**Setting the minimum direct gap of CdTe (wurtzite) by varying the thickness of a film with (11-20) faces**

We look for the thickness of a film with (11-20) faces that brings the minimum direct gap of CdTe (wurtzite) to 1.80 eV, allowing a tolerance of 0.02 eV. The calculations use r2SCAN in VASP. Calculations are available only at 6.9, 9.2, 11.5 and 13.8 Å, so the answer has to be one of these settings.

The search opens with a run at 9.2 Å, which gives 2.07 eV. Too high so far. Since one run alone does not show which way to go, a second one follows at 6.9 Å, yielding 2.23 eV. The step was in the wrong direction. Turning back, we try 11.5 Å, which gives 1.92 eV. Moving in the same direction again, to 13.8 Å, gives 1.80 eV. We have thus reached 1.80 eV within the tolerance, and the search finishes here.